## Finding a target formation energy among crystals that contain gallium

We search 9 crystals that contain gallium for a formation energy of -1.22 eV/atom within 0.04 eV/atom, running PET-MAD-S 1.6 in UPET for one candidate after another. Known values of mean nearest-neighbour distance from earlier calculations are collected here for all candidates.

| candidate | structure | mean nearest-neighbour distance (Å) |
|---|---|---|
| AlGa2Cd3Bi3Te3 | Cm | 2.74 |
| Ga2BN3 | R3 | 1.71 |
| Ga4InSb3As2 | R3m | 2.58 |
| Rb4NbGaF12 | P-3m1 | 2.10 |
| GaIn3Sb2As2 | P3m1 | 2.62 |
| GaAlP2 | Ima2 | 2.36 |
| ScGaN2 | Pmmn | 2.12 |
| AlGaIn2SbAs3 | Amm2 | 2.55 |
| Hf4AlGa | P4/nbm | 2.78 |

Earlier results for crystals that contain gallium show that those with a larger mean nearest-neighbour distance mostly have a higher formation energy. This guides the choice of the next candidate.

First, AlGa2Cd3Bi3Te3 is calculated, giving a formation energy of -0.29 eV/atom. Too high. The next candidate, GaAlP2, has a smaller mean nearest-neighbour distance of 2.36 Å and gives -0.63 eV/atom. That is too high, so a crystal with a smaller mean nearest-neighbour distance comes next: ScGaN2, with a mean nearest-neighbour distance of 2.12 Å. It gives -1.20 eV/atom. This crystal meets the target of -1.22 eV/atom within tolerance, so the search stops.